**A target band gap among crystals that contain nitrogen**

We want a crystal among 13 crystals that contain nitrogen whose band gap is 0.775 eV to within 0.100 eV. Each candidate is calculated separately with rev-vdW-DF2 in Quantum ESPRESSO. The following table gives the mean atomic mass, already known, for each candidate.

\begin{tabular}{lrr}
\hline
candidate & structure & mean atomic mass (u) \\
\hline
GaAlN2 & Pmma & 31 \\
Ga2B2AsN3 & P-6m2 & 35 \\
Al2BN3 & Amm2 & 18 \\
AlInBrN & R3m & 59 \\
Ga3Sb2N & Immm & 78 \\
MoSiH4N2 & Amm2 & 20 \\
InB2N3 & P3m1 & 30 \\
B2PN & Pm & 17 \\
Sb4IN & P3m1 & 105 \\
GaInBN3 & Cmcm & 40 \\
GaB5N6 & P-62m & 17 \\
AlB2N3 & Amm2 & 15 \\
B6SbN5 & Cm & 21 \\
\hline
\end{tabular}

In earlier results on crystals that contain nitrogen, the band gap was mostly smaller for those with a higher mean atomic mass. This trend guides the choice.

For Al2BN3, the first candidate, the calculated band gap is 2.599 eV. The value is too high. Moving to a higher mean atomic mass, we take AlInBrN, whose mean atomic mass is 59 u, and obtain 0.000 eV. By a linear estimate, the target corresponds to a mean atomic mass of about 47 u. The next candidate is GaInBN3, nearest at 40 u, which gives 0.685 eV. GaInBN3 meets the target with 0.685 eV, after three runs.